### Finding the biaxial strain in the (0001) plane that gives HfSe2 (CdI2 type) the wanted density

The question here is what biaxial strain in the (0001) plane brings the density of HfSe2 (CdI2 type) to 7.888 g/cm³, to within 0.010 g/cm³. Calculations with PBE+D3(BJ) in GPAW answer it. The settings we could run are -1.5, -1, -0.5 and 0 %. Nothing in between was computed.

Starting at -1 % gives 7.826 g/cm³. Stretching a crystal usually lowers its density. Given that the value is too low, -1.5 % is the sensible next setting, and it gives 7.892 g/cm³. Close enough to the target of 7.888 g/cm³. Done after two runs. An interpolation between runs puts exactly 7.888 g/cm³ at about -1.470 %.